This page records a search among 9 crystals of space group I-42m for a band gap of 0.470 eV, within 0.100 eV. Each candidate is calculated in turn with PBEsol in GPAW 26.7.0. From earlier calculations, the following values of mean nearest-neighbour distance are available for the candidates:

| candidate | mean nearest-neighbour distance (Å) |
|---|---|
| GaInCu2Se4 | 2.4265 |
| Al4SbAs3 | 2.4870 |
| Al3InP4 | 2.3887 |
| HfZnCu2S4 | 2.3062 |
| Li3PS4 | 2.2005 |
| NaAg2BiTe4 | 2.7897 |
| TiZnCu2Se4 | 2.3985 |
| Zr3HfSe8 | 2.6355 |
| BaSrZr2O6 | 2.2094 |

Previous calculations on crystals of space group I-42m mostly show a smaller band gap for those with a larger mean nearest-neighbour distance. The search was guided accordingly.

GaInCu2Se4 is calculated first, and its band gap comes out as 0.000 eV. With the result below the target, Al3InP4 is calculated next, as its mean nearest-neighbour distance of 2.3887 Å is smaller. This yields 1.561 eV. Fitting a straight line to the last two results gives a mean nearest-neighbour distance of about 2.4151 Å. So TiZnCu2Se4 is next, at 2.3985 Å. Its result is 0.414 eV. The search is complete at this point. The crystal sought is this one, found after three runs.